We ask at which biaxial strain in the (001) plane the density of Ga2AsP (P-4m2) reaches 4.621 g/cm³, within 0.010 g/cm³, and answer this with calculations using PET-OMat-S in UPET. Only the settings -2, -1, 0, +1 and +2 % enter the calculations, so the answer must come from among them.

The first run, at −2 %, gives 4.679 g/cm³.
The search now has a value that is too high. Because stretching a crystal usually lowers its density, it turns to −1 %, and this run produces 4.623 g/cm³.
This meets the target of 4.621 g/cm³ within the tolerance, so no further runs are needed.